Among 11 films that contain oxygen, the task is to find one with an electron affinity of 2.8 eV, within 0.1 eV. The electron affinity is calculated with PBE in Quantum ESPRESSO, one candidate at a time.

Earlier calculations give the mean nearest-neighbour distance of each candidate, as listed below.

| candidate | crystal structure | film | mean nearest-neighbour distance (Å) |
|---|---|---|---|
| MgZnO2(110) | P4/mmm | 4.3 Å | 2.1279 |
| PbSbAsO6(11-20) | P312 | 7.8 Å | 1.9218 |
| Na4IrO4(001) | I4/m | 4.8 Å | 2.0901 |
| ZrO2(100) | Pca2_1 | 10.6 Å | 2.0238 |
| MgZn4CdO6(010) | Cm | 5.0 Å | 1.9298 |
| Bi4PClO4(010) | C2/m | 3.9 Å | 2.2477 |
| MgV2O6(010) | C2/m | 3.5 Å | 1.7320 |
| ZrTiO4(100) | Pmn2_1 | 5.9 Å | 1.8497 |
| Mg2TiGeO6(0001) | – | 9 Å, Ge at the surface | 1.8435 |
| MgTi2O5(001) | Cmcm | 5.1 Å | 1.8232 |
| La2SO2(11-20) | P-3m1 | 8.1 Å | 2.4283 |

Since earlier results for films that contain oxygen mostly pair a larger mean nearest-neighbour distance with a smaller electron affinity, the mean nearest-neighbour distance of each candidate serves as a guide to its electron affinity. Starting with Mg2TiGeO6(0001), the calculated electron affinity is 3.8 eV. The result is above the target. We therefore move to a crystal with a larger mean nearest-neighbour distance, namely Na4IrO4(001) (2.0901 Å), which gives 2.7 eV. This crystal meets the requirement, and the search ends here.